Question: at which biaxial strain in the (001) plane does the volume per atom of MgGeO3 (C2/m) reach 10.694 Å³, within 0.030 Å³? We answer this with PBEsol calculations in VASP 6.6.1. Runs are only possible at -2, -1, 0, +1 and +2 %.

Starting point: 0 %. This gives 10.877 Å³. The last result is too high. The relevant physics is that stretching a crystal usually gives it more volume. -2 % lies on the side this suggests. Its result is 10.541 Å³. A linear estimate from the last two points puts the target near -1.1 %. We run -1 %, the closest setting. It gives 10.707 Å³. This value is close enough to the target of 10.694 Å³. The search took three runs.